The question here is at which pressure the mean nearest-neighbour distance of Sr2Al5Ga3 (P2) reaches 2.743 Å, within 0.003 Å. We answer it with PBEsol calculations in GPAW. Runs can only be done at the following settings: 0, 1, 2, 3 and 4 GPa.

The first run, at 4 GPa, gives 2.687 Å. The value so far is too low. Since pressure usually brings the atoms closer together, the next setting to try is 3 GPa, and it gives 2.700 Å. From a straight line through the last two points, the target should be at roughly -0.3 GPa. At 0 GPa, the nearest setting, we get 2.744 Å. This is close enough to the target of 2.743 Å, which ends the search after three runs.